## A step-by-step screen of films that contain germanium for a wanted electron affinity

This search asks which of 13 films that contain germanium reaches an electron affinity of 2.248 eV, with a tolerance of 0.100 eV. The calculations use PBEsol in Quantum ESPRESSO 7.5 and treat the candidates one by one.

For each candidate we also know the band gap from previous calculations. These values are collected in the following table.

```
candidate           crystal structure                               film  band gap (eV)
GePb2C(11-20)                     R3m                              4.0 Å          0.474
GeC(10-10)                   wurtzite                   14.0 Å, H-capped          2.432
SiGeO4(010)                        Pc                             14.1 Å          2.937
Ge3Br(111)                          –  10 Å, H-capped, Br at the surface          0.188
Mg2Ge3O8(100)                       –            10 Å, Mg at the surface          3.212
NaGeNO(100)                    Pca2_1                             11.2 Å          2.308
Si2Ge(010)                       Imma                    5.8 Å, H-capped          1.295
K2Ge2Pb2O7(10-10)                 P-3                             15.0 Å          2.514
ZnGeO3(11-20)                     R3c                             10.1 Å          1.159
Zr2Ge4SeO11(10-11)                  –            12 Å, Se at the surface          2.259
HfGeTe4(110)                   Cmc2_1                             11.5 Å          0.564
GeO2(001)                      rutile                              8.7 Å          0.692
GeSnTeSe(11-20)                   R3m                              4.2 Å          0.777
```

Earlier work on films that contain germanium shows a trend that helps here, since a larger band gap tends to come with a smaller electron affinity. Following this trend, we can pick the next candidate more sensibly. A first calculation for Si2Ge(010) gives 3.253 eV. The result is too high. Following our rule, we turn to NaGeNO(100), which has a larger band gap of 2.308 eV, and obtain 3.273 eV. For NaGeNO(100) the rule of thumb fails, since the value moved away from the target. We keep in mind that the band gap is not all that counts and continue. To bring the value down toward the target, we pick a crystal with a larger band gap, namely Mg2Ge3O8(100) with 3.212 eV. It yields 2.324 eV. Since this result falls within the tolerance, we have found the crystal that matches 2.248 eV, after three runs.